Using PBE in Quantum ESPRESSO, we calculated the band gap of one candidate at a time, looking among 12 crystals of space group P31m that contain nitrogen for a value of 3.0 eV within 0.2 eV.

The volume per atom of each candidate was already known from earlier calculations and is listed below.

| candidate | volume per atom (Å³) |
|---|---|
| Ta3Nb2VN6 | 11.258 |
| B6AsP2N3 | 9.184 |
| AlB5N6 | 6.643 |
| MgZn2Si3N6 | 10.861 |
| Al2Ga3InP3N3 | 16.294 |
| Al5GaN6 | 10.832 |
| TiAlN | 11.779 |
| HfAlN | 13.494 |
| Al2In3BN6 | 12.264 |
| ScAl5N6 | 11.193 |
| TaNbN2 | 11.535 |
| Cd2BiTe6N | 28.626 |

Among crystals of space group P31m that contain nitrogen, earlier results showed that the band gap was mostly smaller where the volume per atom was larger. The search followed this trend.

The search started with TiAlN. Its band gap was 0.0 eV.

The last value fell short of the target, so AlB5N6, with its smaller volume per atom of 6.643 Å³, was calculated next, giving 5.2 eV.

From the last two results, a linear estimate gave a volume per atom of about 8.816 Å³. Of those not yet calculated, B6AsP2N3 was nearest at 9.184 Å³. It gave 0.5 eV.

After three runs, the search was stopped. The results gathered and the guiding rule placed the volume per atom of the wanted crystal between 6.643 Å³ and 9.184 Å³, but no remaining candidate had a value there. Of the crystals computed, AlB5N6 came closest, with 5.2 eV.